Here the aim is to adjust the biaxial strain in the (0001) plane until the in-plane stress of PdTe2 (CdI2 type) comes within 0.200 GPa of −1.063 GPa. Each run is a calculation with PBE in CP2K 2026.2. The available settings are limited to -2, -1, +1 and +2 %, and the answer must be sought among these.

The first run, at −2 %, gives −2.278 GPa. The value so far is too low. We know that more stretching needs more tensile stress, so the next setting to try is +1 %. It gives 1.062 GPa.

A straight line through the last two results reaches the target at about −0.9 %. The nearest available setting is −1 %, which gives −1.110 GPa. The result meets the target of −1.063 GPa within the tolerance, and no further runs are needed.

To close this part, the runs are shown once more in a single table, in the order in which they were done.

| strain (%) | in-plane stress (GPa) |
|---|---|
| −2 | −2.278 |
| 1 | 1.062 |
| −1 | −1.110 |